Calculations with PBE in the unnamed code are used to find, among 9 films with (110) faces, a crystal whose ionisation energy equals 4.221 eV to within 0.050 eV. Only one candidate is calculated at a time.

The candidates are listed below together with their band gap, taken from earlier calculations.

```
candidate,crystal structure,film,band gap (eV)
In3As2P(110),–,"13 Å, P at the surface",0.490
Ba2YNbO6(110),Fm-3m,9.0 Å,2.359
InAs(110),zinc blende,10.9 Å,0.577
Li2S(110),antifluorite,10.1 Å,3.474
Sn4PbTe4Se(110),I4mm,6.4 Å,0.574
GeSn(110),zinc blende,"4.4 Å, H-capped",1.402
Sc4InN5(110),I4/mmm,9.1 Å,0.904
SnPb3Te3Se(110),P4/mmm,9.7 Å,0.266
K3Ag2Cl5(110),–,"11 Å, Ag at the surface",2.296
```

Candidates were chosen with reference to earlier results for films with (110) faces, which show that a larger band gap mostly goes with a higher ionisation energy.

The first candidate is In3As2P(110), for which an ionisation energy of 4.984 eV is obtained.

As the value exceeds the target, a candidate with a smaller band gap is chosen, namely SnPb3Te3Se(110) (0.266 eV), which yields 4.194 eV.

As this value lies within the tolerance of the target, the search among the crystals was concluded with this candidate.